Which of these 16 crystals of two elements has a minimum direct gap of 3.44 eV, within 0.20 eV? I answered this with HSE06 calculations in VASP, one candidate after another.

The formation energy of each candidate is known from earlier calculations:

| candidate | structure | formation energy (eV/atom) |
|---|---|---|
| SiO2 | I4_1/amd | -2.74 |
| MgS | NiAs type | -1.54 |
| Ta2O5 | Pbam | -2.89 |
| In2S3 | Cc | -0.65 |
| SiO2 | P6_3/mmc | -2.97 |
| SrS3 | Aea2 | -1.12 |
| Mg3N2 | R-3c | -0.77 |
| SrO | P6_3/mmc | -2.73 |
| SiSn | P-3m1 | 0.14 |
| CaS2 | Immm | -1.38 |
| SiO2 | fluorite | -1.59 |
| Ga2O3 | R-3c | -1.96 |
| LiN3 | R-3m | -0.09 |
| HfO2 | Pca2_1 | -3.73 |
| ZnS | P6_3mc | -0.94 |
| CdS | wurtzite | -0.75 |

Earlier results for crystals of two elements show that those with a higher formation energy mostly have a smaller minimum direct gap. I use this to guide the choice.

The first run, on SiO2 (P6_3/mmc), gives 7.19 eV. The result is too high. Next is ZnS, whose formation energy is higher at -0.94 eV/atom, and it gives 3.32 eV. This is the crystal I was looking for.